Which of 9 crystals of space group Cmm2 has a maximum zone-centre phonon frequency without LO shift of 866 cm⁻¹, within 20 cm⁻¹? The maximum zone-centre phonon frequency without LO shift is calculated for one candidate at a time with SevenNet-0+D3(BJ) in SevenNet. The table lists the volume per atom of every candidate, taken from earlier calculations.

```
candidate,volume per atom (Å³)
Si2GeSnO8,9.4
Zn2BeCdTe2Se2,25.0
ZrSi2GeO8,9.6
Ba3HfTi2O9,13.6
ZnIn2Se2S2,25.3
Hf2SiSnO8,11.3
SiSnPb2O8,12.0
Ti2SiSnO8,10.3
Zr2SiSnO8,11.5
```

The choice of candidate follows a pattern seen earlier for crystals of space group Cmm2. Where the volume per atom is larger, the maximum zone-centre phonon frequency without LO shift is mostly lower. First comes Ba3HfTi2O9, whose maximum zone-centre phonon frequency without LO shift is 743 cm⁻¹. This is too low, so a crystal with a smaller volume per atom is next: ZrSi2GeO8, with 9.6 Å³. It gives 879 cm⁻¹. That settles the search: this crystal is the one wanted.